## Choosing one of the crystals of space group P3m1 by its volume per atom

In this part I wanted to find out which of 14 crystals of space group P3m1 has a volume per atom of 10.249 Å³, within 0.800 Å³. I calculated the volume per atom for one candidate at a time with PBE in CP2K. The candidates and their known mean atomic mass are given in the following table.

```
candidate    mean atomic mass (u)
Ga3InN4                        48
Ti3Nb3Al2C4                    44
SiGe2Sn                        73
TiZnBi2                       133
AlGa3Sb4                       90
Ti3SnO8                        33
HfTi2TaN4                      64
ZnCdO2                         52
CsK3Pt2C4                      69
AlGaBN3                        25
LiYSeO                         48
InBSbP                         70
Mg2CdO3                        35
Zn6TeS5                        57
```

Among crystals of space group P3m1, a higher mean atomic mass mostly goes with a larger volume per atom, according to earlier results. This helped me decide which candidate to try. My first calculation was for AlGa3Sb4, with a result of 30.455 Å³. Since the result was above the target, I moved to a lower mean atomic mass and tried AlGaBN3 (25 u), which gave 9.517 Å³. This crystal matches the target of 10.249 Å³ within the tolerance, which ended my search.